Among 13 crystals of space group Cmmm, one with a mean nearest-neighbour distance of 3.21 Å, within 0.04 Å, is sought. Candidates are calculated one at a time with MACE-MPA-0 in MACE. The known mean atomic masses of the candidates are listed below.

| candidate | mean atomic mass (u) |
|---|---|
| CoNi2Pd | 70.7 |
| ZrSi3O8 | 25.3 |
| Ti2NbN3 | 38.4 |
| GaIn3Se4 | 91.3 |
| W2MoS9 | 62.7 |
| YIn3N4 | 61.2 |
| ZrTiS4 | 44.6 |
| MgAs2O6 | 30.0 |
| LaSn2 | 125.4 |
| TaNb3S8 | 59.7 |
| ZnCdO2 | 52.4 |
| FeCo | 57.4 |
| Ba2SrSn3O9 | 57.5 |

For crystals of space group Cmmm, earlier results show that the mean nearest-neighbour distance is mostly larger when the mean atomic mass is higher, so the next candidate is chosen with that in mind.

Calculated first, YIn3N4 gives a mean nearest-neighbour distance of 2.36 Å. The value falls short, so the next candidate has a higher mean atomic mass: GaIn3Se4 (91.3 u), giving 2.92 Å. Too low, so the search moves to a higher mean atomic mass. LaSn2, at 125.4 u, gives 3.23 Å. The answer is LaSn2, with 3.23 Å, after three runs.